At which biaxial strain in the (001) plane does the band gap of BaSn2PbO6 (Amm2) reach 0.67 eV, to within 0.02 eV? Calculations with vdW-DF-C09 in SIESTA 5.4.2 can answer that. The calculations can only be run at a fixed set of settings: -1.6, -0.8, 0, +0.8 and +1.6 %.

At 0 %, the starting point, the result is 0.46 eV.

With the value too low and no direction yet known, the next calculation goes to -1.6 %. It returns 0.68 eV.

That meets the target within the tolerance, so no further runs are needed.

Strictly, interpolation between the runs suggests 0.67 eV is hit at about -1.527 %.